Calculations in VASP 6.6.1 with PBEsol give the formation energy of one candidate at a time. The search covers 12 crystals that contain ruthenium. The target is -1.8116 eV/atom, within 0.0900 eV/atom. Below is the mean nearest-neighbour distance of each candidate, taken from earlier calculations.

```json
[
  {"candidate": "Co2RuSi6 (Immm)", "mean nearest-neighbour distance (Å)": 2.3201},
  {"candidate": "TiIrRu2 (P4/mmm)", "mean nearest-neighbour distance (Å)": 2.6877},
  {"candidate": "Co2Ni2RuSi10 (I4mm)", "mean nearest-neighbour distance (Å)": 2.3095},
  {"candidate": "Sr2TaRuO6 (C2/m)", "mean nearest-neighbour distance (Å)": 2.0985},
  {"candidate": "TiV2RuO6 (R3)", "mean nearest-neighbour distance (Å)": 1.9536},
  {"candidate": "Ba2SrRu3O9 (P4/mmm)", "mean nearest-neighbour distance (Å)": 2.1345},
  {"candidate": "Zr2Nb2RuN5 (R3m)", "mean nearest-neighbour distance (Å)": 2.1832},
  {"candidate": "Al3Ru2 (P6_3/mmc)", "mean nearest-neighbour distance (Å)": 2.4379},
  {"candidate": "CoRuSi2 (P4mm)", "mean nearest-neighbour distance (Å)": 2.3191},
  {"candidate": "TiCu4Ru (F-43m)", "mean nearest-neighbour distance (Å)": 2.4892},
  {"candidate": "NiIrRu2 (P-6m2)", "mean nearest-neighbour distance (Å)": 2.5700},
  {"candidate": "AlPtRu (Cmcm)", "mean nearest-neighbour distance (Å)": 2.6285}
]
```

Earlier results for crystals that contain ruthenium show a trend. Those with a larger mean nearest-neighbour distance mostly have a higher formation energy. This guides the choice. The search begins with TiCu4Ru. It gives -0.0220 eV/atom. Above target, so the search turns to a smaller mean nearest-neighbour distance. Sr2TaRuO6 has 2.0985 Å and gives -2.5971 eV/atom. Next comes a linear estimate: a mean nearest-neighbour distance of about 2.2177 Å. That points to Zr2Nb2RuN5, whose mean nearest-neighbour distance is 2.1832 Å. It gives -1.2073 eV/atom. A straight line through the last two results puts the target at a mean nearest-neighbour distance of about 2.1464 Å. Of those left, Ba2SrRu3O9 comes nearest, at 2.1345 Å. It gives -1.8620 eV/atom. This is close enough to -1.8116 eV/atom. The answer is Ba2SrRu3O9, with -1.8620 eV/atom, after four runs.